Calculations with r2SCAN+SOC in the unnamed code are used to find, among 12 crystals that contain hafnium, one with a formation energy of -0.68 eV/atom within 0.06 eV/atom. Each calculation treats a single candidate. Earlier calculations provide the volume per atom for all candidates. These values are collected below.

\begin{tabular}{lr}
\hline
candidate & volume per atom (Å³) \\
\hline
Hf2In5 (P4/mbm) & 23.171 \\
Hf2TaN (Cmmm) & 16.157 \\
HfAu7Pt (Imm2) & 17.441 \\
HfTi2N3 (P2\_1/m) & 10.258 \\
Hf3TaC4 (Pm-3m) & 12.052 \\
Hf2TiCN2 (I4/mmm) & 11.250 \\
HfTaMo4 (Cmmm) & 16.736 \\
Hf2AlSi2 (Immm) & 16.559 \\
Hf3C2N (P-3m1) & 12.198 \\
HfV2 (cubic Laves) & 16.077 \\
Hf3N2 (R-3m) & 13.830 \\
Hf2GaC (P6\_3/mmc) & 16.150 \\
\hline
\end{tabular}

For crystals that contain hafnium, previous calculations indicate that the formation energy is mostly higher where the volume per atom is larger. The candidates are selected on this basis.

The first candidate is Hf3N2, whose formation energy comes out as -1.61 eV/atom.

Being below the target, the result points to a crystal with a larger volume per atom. For HfAu7Pt, with 17.441 Å³, the calculation gives -0.22 eV/atom.

Joining the two most recent results by a straight line indicates a volume per atom of about 16.246 Å³. Among those left, Hf2TaN (16.157 Å³) lies nearest and gives -0.85 eV/atom.

By a linear estimate, the target corresponds to a volume per atom of about 16.503 Å³. The candidate nearest to this, Hf2AlSi2 at 16.559 Å³, yields -0.67 eV/atom.

With this result the search among the crystals is complete, after four runs.